Question: which of the 12 crystals of space group P3m1 has a density of 4.5 g/cm³, within 0.1 g/cm³? I calculate the density with PBEsol+D3(BJ) in GPAW 26.7.0, one candidate at a time.

The candidates with their known mean atomic mass:

```
candidate   mean atomic mass (u)
In3SbAsP                      95
BeCd3TeSe3                    89
MgZn2SeS2                     50
GaB2As3                       53
Ga2InP3                       58
Zn3HgSe4                      89
AlGaSbAs                      73
GaAlP2                        40
MgCd3TeSe3                    91
Al2BP3                        26
Sn2SbI                       122
AlGa2P3                       43
```

For crystals of space group P3m1, earlier results suggest that the density is mostly higher where the mean atomic mass is higher. I pick candidates on that basis. For AlGa2P3, the first candidate, the density is 3.6 g/cm³. That is below the target. I move to a higher mean atomic mass and take Ga2InP3 (58 u), which gives 4.5 g/cm³. This crystal meets the target of 4.5 g/cm³, and the search is over.